At which strain along [1-100] under uniaxial stress does the volume per atom of Te (P3_121) come to 31.91 Å³, within 0.03 Å³? Calculations with PBEsol in GPAW answer the question. For this question, the data set offers runs at -1.2, 0, +1.2 and +2.4 % and nowhere else.

At 0 %, the first calculation yields 31.72 Å³. Because the value is too low and stretching a crystal usually gives it more volume, the search chooses +2.4 % next. That run returns 32.08 Å³. The last two runs, joined by a straight line, point to about +1.3 %. The closest available setting, +1.2 %, gives 31.90 Å³. With this result inside the tolerance, the search is complete.